We have been determining, by calculation with LDA in GPAW 26.7.0, which pressure gives Ni2CuSn (F-43m) a Fermi velocity of 6.27 ×10⁵ m/s to within 0.02 ×10⁵ m/s. Before these calculations, the crystal structures had been relaxed with PBE. The calculations could only be carried out at 0, 2, 4, 6 and 8 GPa, so the answer has to be read from these settings.

At 0 GPa, the first calculation returned 6.00 ×10⁵ m/s. After the first run, made at an extreme of the range, came out too low, the direction of the search was fixed, and the following run at 2 GPa produced 6.09 ×10⁵ m/s.

A straight line through the last two runs reaches the target at about 6.0 GPa. The nearest available setting is 6 GPa, and the run there gave 6.26 ×10⁵ m/s. This lies within the tolerance, so the search ended here after three runs.